Finding the right volume per atom among crystals that contain indium

Here we search 12 crystals that contain indium for a volume per atom of 22.425 Å³. The tolerance is 0.600 Å³. We calculate one candidate after the other with GFN1-xTB in tblite. For each candidate we already know the mean atomic mass. The table lists it.

```
candidate,structure,mean atomic mass (u)
AlGaIn2P4,Fmm2,56.3
Al3InAsP3,Amm2,45.5
In4AsN3,Amm2,72.0
Ga6In2BiAs6P,Imm2,83.6
Ga2In5As3P4,R3m,75.9
Al4In2AsP5,P3m1,47.3
InB5As3N3,Cm,36.3
Ga3InO6,R-3,42.0
In4SbP3,Amm2,84.2
AlGaIn2As2P2,Pm,67.3
AlInP2,I-42d,50.9
AlGaIn2P4,P3m1,56.3
```

To choose, we use what earlier results show for crystals that contain indium. Those with a higher mean atomic mass mostly have a larger volume per atom as well.

First candidate: In4SbP3. Its volume per atom is 28.218 Å³.

This is too high, so we go to a crystal with a lower mean atomic mass. That is AlGaIn2As2P2, with 67.3 u. Its result is 23.881 Å³.

That is too high. So next we pick a crystal with a lower mean atomic mass: AlGaIn2P4 (Fmm2), at 56.3 u. It gives 23.822 Å³.

Too high. The next candidate should have a lower mean atomic mass. We choose Al4In2AsP5, whose mean atomic mass is 47.3 u, and get 23.024 Å³.

It meets the target within the tolerance. We have found our crystal.